# Which biaxial strain in the (0001) plane gives ZrTiS4 (P-3m1) the wanted volume per atom

The aim was to find the biaxial strain in the (0001) plane at which the volume per atom of ZrTiS4 (P-3m1) reached 21.3 Å³, within 0.1 Å³. Calculations with r2SCAN+D3(BJ) in VASP 6.6.1 were used. Runs were possible only at -2.4, -1.2, 0, +1.2 and +2.4 %.

Run 1 was made at 0 % and gave 20.9 Å³.

It is known that stretching a crystal usually gives it more volume. Because the current value was too low, +1.2 % was chosen next. It gave 21.3 Å³. This was within the tolerance, and the search for 21.3 Å³ ended after two runs.